**Finding the biaxial strain in the (001) plane for a target minimum direct gap in AlP (zinc blende)**

At which biaxial strain in the (001) plane does the minimum direct gap of AlP (zinc blende) come to 3.17 eV, within 0.02 eV? This is answered with calculations in VASP, using PBE. Calculations are available only at -1.6, -0.8, 0, +0.8 and +1.6 %.

The first setting tried is 0 %. The calculation gives 3.09 eV. The result is below the target. A single run gives no direction. So a second run follows at +0.8 %, and it gives 2.98 eV.

A linear estimate from the last two runs puts the target near −0.58 %. The closest setting that can be used is −0.8 %. The run there gives 3.14 eV. The value moved toward the target without reaching it. The search continues in the same direction at −1.6 %. It yields 3.18 eV. This value is close enough to 3.17 eV. The search ends after four runs.